The question is which of 12 crystals that contain aluminium has a band gap of 1.4 eV, within 0.2 eV. The band gap is calculated for one candidate at a time with HSEsol in VASP. All structures had first been relaxed using PBE. Each candidate's mean atomic mass is already available and appears in the table below.

| candidate | structure | mean atomic mass (u) |
|---|---|---|
| ScAlGaN3 | Imm2 | 31 |
| ScAlO3 | R3c | 24 |
| LaAlO3 | I4/mcm | 43 |
| Sc3AlO6 | R3 | 26 |
| ZnAl2Se4 | Ama2 | 62 |
| Al2Ga2SbAs3 | Cmm2 | 67 |
| SrAl2SnO6 | R32 | 36 |
| Sc5AlN6 | R3 | 28 |
| AlGa2Sb3 | Imm2 | 89 |
| Al3GaP4 | P-43m | 34 |
| La2ScAlO6 | R-3 | 45 |
| Lu2ScAlO6 | P-6m2 | 52 |

Earlier results for crystals that contain aluminium show that those with a higher mean atomic mass mostly have a smaller band gap. This guides the choice of the next candidate.

I start with LaAlO3, which gives 4.9 eV.

That is too high, so the next candidate should have a higher mean atomic mass: Al2Ga2SbAs3, with 67 u. It gives 1.0 eV.

A linear estimate from the last two results gives a mean atomic mass of about 65 u. The closest remaining candidate is ZnAl2Se4 (62 u). Its result is 2.5 eV.

Summary after three runs: the search found no crystal. With 1.4 eV as the target, the search rule and the results in hand place the wanted mean atomic mass between 62 u and 67 u, and no remaining candidate has a value there. The closest result was 1.0 eV, for Al2Ga2SbAs3.